**Selecting among crystals of space group R3m that contain carbon by formation energy**

Calculations with optB88-vdW in CP2K 2026.2 are run on one candidate at a time to find which of 11 crystals of space group R3m that contain carbon has a formation energy of 0.7385 eV/atom, within 0.0800 eV/atom.

The table below shows the volume per atom of every candidate, as known from earlier calculations.

| candidate | volume per atom (Å³) |
|---|---|
| Ti2NbMoC4 | 10.511 |
| TiVCN | 9.387 |
| GeSn6C7 | 16.874 |
| Si3Sn2C5 | 13.930 |
| HfVCN | 10.509 |
| HfTi3CN3 | 10.266 |
| Zn2Ga2C3 | 12.834 |
| WSiC2 | 11.767 |
| ZrVCN | 10.804 |
| Ta2NbMoC4 | 11.005 |
| NbAlSiC | 13.561 |

Among crystals of space group R3m that contain carbon, earlier results indicate that a larger volume per atom mostly goes with a higher formation energy, so the search was steered by the volume per atom of each candidate.

The first candidate is NbAlSiC, which gives −0.2037 eV/atom. The value falls short, so GeSn6C7 is calculated next, as its volume per atom of 16.874 Å³ is larger. This gives 1.0972 eV/atom. Being above the target, this calls for a smaller volume per atom. The next candidate is therefore Si3Sn2C5, whose volume per atom of 13.930 Å³ leads to 0.7104 eV/atom. That result matches the target of 0.7385 eV/atom, so this crystal is the one that was sought.